This section searches for the strain along [1-100] under uniaxial stress that gives CuAu2Sn3 (P-3m1) a transverse strain of -0.756 %, within 0.070 %, using PBEsol in VASP. The workflow can run calculations only at -2, -1, +1 and +2 %.

Our first setting is -2 %. The result is 0.680 %.

The current value is too high. Since a crystal that is stretched in one direction usually shrinks across it, the next setting has to lie on the side that corrects this, which is -1 %. It gives 0.348 %.

Drawing a straight line through the last two results, we expect the target near +2.3 %. We run the closest available setting, +2 %, and get -0.750 %.

The result is within the tolerance, which ends the search.